# Matching a wanted formation energy within crystals that contain molybdenum

Task: among 14 crystals that contain molybdenum, find one whose formation energy is -0.440 eV/atom, within 0.020 eV/atom. Candidates are computed one after another. We use PBE+D3(BJ) in VASP. Each candidate's volume per atom was calculated before. The values are listed here.

\begin{tabular}{lrr}
\hline
candidate & structure & volume per atom (Å³) \\
\hline
W2Mo2Te5S3 & Pm & 21.994 \\
WMo3Se3S5 & P3m1 & 18.167 \\
NbMo3Te3Se2S3 & Pm & 20.761 \\
WMo3Se8 & Imm2 & 19.772 \\
W3MoSe3S5 & Pm & 18.291 \\
Ta2WMoS8 & Cm & 18.060 \\
ZrMo3Te5Se3 & Pm & 23.211 \\
Mo4Se3S5 & Cm & 18.151 \\
WMo3Te7S & Pm & 23.562 \\
ReMo2S6 & Cm & 16.991 \\
NbMoSn2S8 & Pmm2 & 20.410 \\
WMoSe4 & Pmn2\_1 & 20.266 \\
TaReMo2S8 & Pmm2 & 17.486 \\
TaWMo2S8 & P-6m2 & 17.664 \\
\hline
\end{tabular}

Among crystals that contain molybdenum, a larger volume per atom mostly goes with a higher formation energy. Earlier results show this. We use it to pick the next candidate.

Ta2WMoS8 is calculated first. Its formation energy is -1.062 eV/atom. The value is too low. We choose WMo3Te7S, whose volume per atom is larger, at 23.562 Å³. It returns -0.255 eV/atom. The linear estimate from the last two results is a volume per atom of about 22.301 Å³. The closest remaining candidate is W2Mo2Te5S3, with 21.994 Å³. Its result is -0.430 eV/atom. That is the crystal we wanted. The search took three runs.